The aim is to find the biaxial strain in the (0001) plane at which the band gap of BN (P6_3/mmc) reaches 3.44 eV, within 0.02 eV. This is determined by calculations with LDA in ABINIT 10.8.3. Calculations are available only at the following settings: -2.4, -1.2, 0, +1.2 and +2.4 %.

A first calculation at +1.2 % gives 3.35 eV. This is below the target, and a single run does not show which way to go, so a second run is made at +2.4 %. It gives 3.25 eV. A straight line through the last two runs reaches the target at about +0.1 %. The nearest available setting is 0 %, which gives 3.45 eV. The deviation from the target is within the tolerance. The search therefore ends.